Finding the pressure that gives AlP (zinc blende) a desired volume per atom

Suppose we need the volume per atom of AlP (zinc blende) to be 20.1 Å³, within 0.1 Å³. Calculations with PBE in VASP tell us which pressure achieves this. Calculations are available only at the following settings: 0, 1.5, 3 and 4.5 GPa.

At 0 GPa, the first run gives 20.9 Å³.

With the result too high, we can rely on a simple physical fact: pressure lowers the volume per atom. The setting that this suggests next is 1.5 GPa, and it gives 20.5 Å³.

From a linear estimate based on the last two runs, the target should be reached near 3.0 GPa. The closest setting we can use is 3 GPa, and it yields 20.2 Å³.

That is close enough to the target of 20.1 Å³, and the search stops.